The question here is what pressure brings the band gap of Ba2CaTeO6 (Fm-3m) to 4.181 eV, to within 0.040 eV. Calculations with PBEsol in the unnamed code answer it. The runs are limited to the following settings: 0, 3, 6 and 12 GPa.

Run 1 at 0 GPa comes out at 3.389 eV. First run: an extreme setting, and the value is too low. There is nothing further out in that direction, so the search moves the other way. 6 GPa gives 3.794 eV. A linear estimate gives about 11.7 GPa. The closest available setting is 12 GPa, with 4.156 eV. That is within the tolerance, so the search stops here.